**Search for a target band gap among crystals of three elements**

Among 10 crystals of three elements, one is sought whose band gap equals 2.23 eV within 0.10 eV. Each candidate is calculated in turn with MS2 in VASP 6.6.1. All structures had first been relaxed using PBE, and these calculations start from the relaxed geometries. The mean atomic mass of each candidate is already known and is listed in the table below.

```
candidate  structure  mean atomic mass (u)
AlCo2Cu        P-6m2                    52
YScO3       P6_3/mmc                    36
ZnSnAs2         P3m1                    83
ZnGeO3           R-3                    37
Hf3Si3N8          Pm                    52
Pb3SeS2        P-3m1                   127
HfWN2            P-6                    98
FeTeSe        Pmn2_1                    87
TiWC            P3m1                    81
SiGe3O8           Cc                    31
```

In earlier results for crystals of three elements, those with a higher mean atomic mass mostly had a smaller band gap. The search relies on this trend when choosing candidates.

The first calculation is made for HfWN2 and yields 0.00 eV. The result lies below the target, so the search turns to ZnGeO3, whose mean atomic mass of 37 u is lower. Its calculated value is 2.24 eV. That result is within the tolerance, so this is the crystal that was sought.